## Finding the biaxial strain in the (001) plane at which Ni3Ag3Sn2 (Pm) reaches a target volume per atom

The goal is a volume per atom of 16.687 Å³ for Ni3Ag3Sn2 (Pm), within 0.030 Å³, by adjusting the biaxial strain in the (001) plane. The runs below were done with PBE in VASP. Only the following settings can be run: 0, +1.2, +2.4 and +3.6 %.

The first calculation is at 0 % and yields 16.328 Å³. So far the result is too low, and because stretching a crystal usually gives it more volume, the search moves to +1.2 %. That run gives 16.515 Å³. Fitting a straight line to the last two runs gives roughly +2.3 %. Taking the nearest available setting, +2.4 %, the result is 16.699 Å³. That is within tolerance of the target, so the search stops here.

Here are all the runs described above, in the order they were made:

\begin{tabular}{lr}
\hline
strain (\%) & volume per atom (Å³) \\
\hline
0 & 16.328 \\
1.2 & 16.515 \\
2.4 & 16.699 \\
\hline
\end{tabular}